Task: find the pressure at which the lattice parameter a of HgSe (rock salt) reaches 5.6104 Å, within 0.0060 Å. Calculations with PBEsol in SIESTA 5.4.2 answer this. The available settings are 0, 1.5, 3, 4.5 and 6 GPa, and nothing in between can be run.

At 0 GPa, the first result is 5.6717 Å. The value so far is too high. Since pressure usually shortens the lattice parameters, the next setting is 1.5 GPa. It gives 5.6400 Å. The last two results, joined by a straight line, point to about 2.9 GPa. At 3 GPa, the closest setting, the value is 5.6085 Å. Here the search ends, since the result is within the tolerance.